**A screen of crystals that contain fluorine for a chosen density**

We want to find which of 14 crystals that contain fluorine has a density of 4.14 g/cm³, within 0.10 g/cm³. We calculate the density for one candidate at a time with PBE in GPAW. The following table gives the mean atomic mass for each candidate, which is known before the search.

| candidate | structure | mean atomic mass (u) |
|---|---|---|
| CoNiCl2F2 | Cmmm | 37.8 |
| Cs2ScInF6 | Fm-3m | 54.0 |
| MgZnF4 | Cmmm | 27.6 |
| Cs2RbYF6 | Fm-3m | 55.4 |
| CaF2 | Pmc2_1 | 26.0 |
| LiZnF3 | Pnma | 25.9 |
| ScInF6 | P-3m1 | 34.2 |
| BaSnO2F2 | R3m | 54.3 |
| Tl2SiF6 | Fm-3m | 61.2 |
| MgAgF3 | cubic perovskite | 37.8 |
| BaPdF4 | I4/mcm | 53.3 |
| RbKMg2F6 | Fm-3m | 28.7 |
| Ca3MgF8 | Cmmm | 24.7 |
| CaMgF4 | P4/mmm | 23.4 |

Earlier results for crystals that contain fluorine show that those with a higher mean atomic mass mostly have a higher density. I use this to guide the choice.

1. The first candidate is BaSnO2F2, and its density is 5.94 g/cm³.
2. To bring the result down, we look for a crystal with a lower mean atomic mass. CaF2, at 26.0 u, gives 2.94 g/cm³.
3. To raise the result, we look for a crystal with a higher mean atomic mass. CoNiCl2F2, at 37.8 u, gives 4.11 g/cm³.

This matches 4.14 g/cm³ within the tolerance, so the search ends here after three runs.